Target: a density of 4.69 g/cm³ within 0.01 g/cm³ for Ti8C5 (R-3m). Variable: biaxial strain in the (11-20) plane. Calculations: PBEsol, the unnamed code. Runs can be made only at -1, -0.5, 0, +0.5 and +1 %.

Run 1 (-0.5 %): 4.72 g/cm³. It is known that stretching a crystal usually lowers its density. With the value too high, the search moves to +0.5 %, which gives 4.65 g/cm³.

By a straight line through the last two points, the target lies at about -0.07 %. Next run at 0 %, the nearest possible setting, gives 4.69 g/cm³. The target is 4.69 g/cm³, and this result is within the tolerance. Total: three runs.